Point defects in crystals that contain oxygen: picking a crystal by its maximum gap near the Fermi level

Which of 12 point defects in crystals that contain oxygen has a maximum gap near the Fermi level of 3.8 eV, within 0.1 eV? You calculate the maximum gap near the Fermi level for one candidate at a time with PBE in Quantum ESPRESSO.

The following table shows, for each candidate, the distance to the site's neighbours that earlier calculations report.

```
candidate   crystal structure                                           defect  mean distance to neighbours (Å)
CsLiSO4                  P6_3                       Ba-doped, cell of 28 atoms                            3.059
MgZn3O4                 P-43m                                         16.7% Cu                            2.008
ZrTiO4                  I-4m2                       Hf-doped, cell of 30 atoms                            2.079
MgZnO2                   P3m1                       Cl-doped, cell of 36 atoms                            2.422
SiGe3O8                  Cmmm                       Ag-doped, cell of 48 atoms                            2.036
ZrTi2Pb3O9               P4mm                       Sb-doped, cell of 30 atoms                            2.202
MgZn5O6                    R3                       In-doped, cell of 24 atoms                            2.122
ZnBeO2                   P3m1                                         11.1% In                            2.094
SrCu2O2              I4_1/amd                                            25% N                            1.808
Mg4SiGeO8                P3m1                                         12.5% Ag                            2.342
Li2ZrWO6                   R3                                          16.7% N                            2.227
LaCuSO                   Cmme  25% Mg, +0.5% biaxial strain in the (110) plane                            2.457
```

Earlier results for point defects in crystals that contain oxygen show that a larger distance to the site's neighbours mostly goes with a larger maximum gap near the Fermi level. We use this to choose the next candidate. For Hf-doped ZrTiO4, the first candidate, you obtain 2.2 eV. That is too low, so the next candidate has a larger distance to the site's neighbours: LaCuSO with 25% Mg, with 2.457 Å. It gives 1.9 eV. The rule of thumb fails for LaCuSO with 25% Mg, whose result lies further from the target. Other factors besides the distance to the site's neighbours matter, and the search continues. To raise the value, you take Ba-doped CsLiSO4, with a larger distance to the site's neighbours (3.059 Å), and obtain 3.7 eV. The value is close enough to 3.8 eV, so this crystal is the answer.